The target is a transverse strain of 0.6 % for Al2PN (P3m1), within 0.1 %. The setting to vary is the strain along [1-100] under uniaxial stress. Each run uses PBE in Quantum ESPRESSO. The search is limited to the settings -2.4, -1.2, +1.2 and +2.4 %.

A run at +1.2 % comes first. It returns -0.3 %. The value so far is too low. We know that a crystal that is stretched in one direction usually shrinks across it. The next setting is therefore -2.4 %. It gives 0.7 %. The result is close enough to 0.6 %. No further run is needed. Between the runs, the value would be exactly 0.6 % near -2.04 %.